Here there are 8 crystals of the CdI2 type, and the goal is the one whose Fermi velocity comes to 4.0 ×10⁵ m/s, within 0.2 ×10⁵ m/s. Each candidate is calculated separately with LAK, using VASP 6.6.1. Before any of this, the structures had been relaxed with a different method, PBEsol. For every candidate the mean atomic mass is already known, and here it is:

```
candidate  mean atomic mass (u)
NbCo2                        70
Nb2C                         66
V2C                          38
W2C                         127
MnCo2                        58
VCo2                         56
In2Au                       142
Ta2C                        125
```

So, going by earlier results for crystals of the CdI2 type, a higher mean atomic mass mostly means a higher Fermi velocity, and that is how the candidate is chosen. The first candidate is In2Au, with a Fermi velocity of 11.7 ×10⁵ m/s. The result is too high, so a crystal with a lower mean atomic mass comes next: VCo2, with a mean atomic mass of 56 u. It gives 3.4 ×10⁵ m/s. Since that is too low, Nb2C, with a higher mean atomic mass of 66 u, is next. Result: 3.7 ×10⁵ m/s. The linear estimate from the last two results is a mean atomic mass of about 76 u. Of those left, NbCo2 is nearest, with 70 u, and it comes out at 3.9 ×10⁵ m/s. So the search stops here, since this crystal is the one we were after, found after four runs.